Identifying one of the crystals of space group I4/mmm that contain fluorine with a specified elastic constant C33

Among 11 crystals of space group I4/mmm that contain fluorine, a crystal with an elastic constant C33 of 90 GPa is sought, within a tolerance of 4 GPa. Each candidate is calculated in turn, with SevenNet-l3i5 in SevenNet.

The candidates and their volume per atom, as obtained in earlier calculations, are as follows.

| candidate | volume per atom (Å³) |
|---|---|
| Cs2AuF4 | 22.35 |
| Cd4CF4 | 14.29 |
| Cs2CdCl2F2 | 30.87 |
| NaLi2F3 | 10.30 |
| Li4CuF5 | 9.60 |
| Mg3In2O5F2 | 13.52 |
| Eu3In2O5F2 | 15.92 |
| Cs2CdF4 | 22.26 |
| NaLi4F5 | 9.65 |
| K2CaF4 | 19.31 |
| Cs2RbF3 | 27.21 |

The choice is guided by a trend seen in earlier results for crystals of space group I4/mmm that contain fluorine: where the volume per atom is larger, the elastic constant C33 is mostly lower.

The first calculation, for Eu3In2O5F2, yielded 152 GPa. Too high. Following the rule of thumb, Cs2RbF3 was chosen next for its larger volume per atom of 27.21 Å³, and it gave 36 GPa. A linear estimate from the last two results placed the target at a volume per atom of about 21.95 Å³. The nearest candidate left was Cs2CdF4 (22.26 Å³), which gave 53 GPa. The value lies below the target. The next calculation was for K2CaF4, which has a smaller volume per atom (19.31 Å³), and the result was 71 GPa. After four runs, no crystal meeting the condition has been found. The results and the search rule together place the volume per atom of the wanted crystal between 15.92 Å³ and 19.31 Å³, a range that no remaining candidate occupies. Nearest to the target of 90 GPa was K2CaF4, with 71 GPa.